The task is to find, among 8 crystals of space group P-6m2, a crystal with a net spin moment per atom of 0.49 μB, to within 0.03 μB. Each candidate is calculated separately with r2SCAN+rVV10 in VASP. Before these calculations, each structure had been relaxed with PBEsol.

Earlier calculations give the density of states near the Fermi level of each candidate. The table below lists these values.

```
candidate  DOS within 0.2 eV of the Fermi level (states/eV per atom)
Co4GeSn                                                         1.01
Co3Si2                                                          0.63
Fe2AsCl                                                         1.19
Co3Ge2                                                          0.72
HfCrN2                                                          0.31
Fe2AsBr                                                         1.15
Fe2AsI                                                          1.02
Fe7Co                                                           1.03
```

For crystals of space group P-6m2, earlier results suggest a pattern. Where the density of states near the Fermi level is higher, the net spin moment per atom is mostly larger as well. We let this guide the search.

We begin with Fe2AsI. Its net spin moment per atom comes out as 1.33 μB. Too high. To bring the value down, we move to a lower density of states near the Fermi level. The next candidate is Co3Ge2 with 0.72 states/eV per atom, and it gives 0.54 μB. A linear estimate from the last two results points to a density of states near the Fermi level of about 0.70 states/eV per atom. Among the remaining crystals, Co3Si2 is closest at 0.63 states/eV per atom, and it yields 0.48 μB. The result lies within the tolerance, so we have found the crystal we wanted after three runs.